Goal: find, among 14 crystals of four elements, a crystal whose minimum direct gap is 4.07 eV within 0.10 eV. Calculations use HSEsol in VASP 6.6.1, one candidate at a time. Relaxation of the structures was done separately, with PBE, ahead of these runs.

For guidance, the table gives the known mean atomic mass of every candidate.

```json
[
  {"candidate": "Zr2TiPb3O9", "structure": "Cm", "mean atomic mass (u)": 66},
  {"candidate": "Sc2AlInN4", "structure": "Cmmm", "mean atomic mass (u)": 36},
  {"candidate": "BaZn2TeC", "structure": "P3m1", "mean atomic mass (u)": 82},
  {"candidate": "AlInCu2O4", "structure": "P-3m1", "mean atomic mass (u)": 42},
  {"candidate": "CuAgHgI4", "structure": "P222", "mean atomic mass (u)": 126},
  {"candidate": "Sr2ZrTiO6", "structure": "I4/m", "mean atomic mass (u)": 41},
  {"candidate": "K2SnI3Br3", "structure": "Fmm2", "mean atomic mass (u)": 91},
  {"candidate": "Ba3Ti2SnO9", "structure": "Amm2", "mean atomic mass (u)": 51},
  {"candidate": "Al3SbAsP", "structure": "Cm", "mean atomic mass (u)": 51},
  {"candidate": "Sr2ZrTiO6", "structure": "Fm-3m", "mean atomic mass (u)": 41},
  {"candidate": "Al3GaB2As6", "structure": "Cm", "mean atomic mass (u)": 52},
  {"candidate": "BaTi2PbO6", "structure": "Pmm2", "mean atomic mass (u)": 54},
  {"candidate": "LaScB2O6", "structure": "R-3", "mean atomic mass (u)": 30},
  {"candidate": "LaYAl2O6", "structure": "P4/mmm", "mean atomic mass (u)": 38}
]
```

Guiding the choice: in earlier results for crystals of four elements, those with a higher mean atomic mass mostly had a smaller minimum direct gap.

1. Starting with Ba3Ti2SnO9, the result is 3.83 eV.
2. Below target, so the next pick is AlInCu2O4, whose mean atomic mass, 42 u, is lower. Result: 3.10 eV.
3. Against expectation, AlInCu2O4 lands further from the target. Clearly mean atomic mass is not the only factor, and the search continues. With the value too low, LaScB2O6 comes next for its lower mean atomic mass of 30 u, and it gives 6.69 eV.
4. A linear estimate from the last two results places the target near a mean atomic mass of 39 u. The closest remaining candidate is LaYAl2O6 (38 u), which gives 4.64 eV.
5. Too high. Next is Sr2ZrTiO6 (I4/m), which has a higher mean atomic mass (41 u), giving 4.08 eV.

This is the crystal we were looking for, so the search stops here.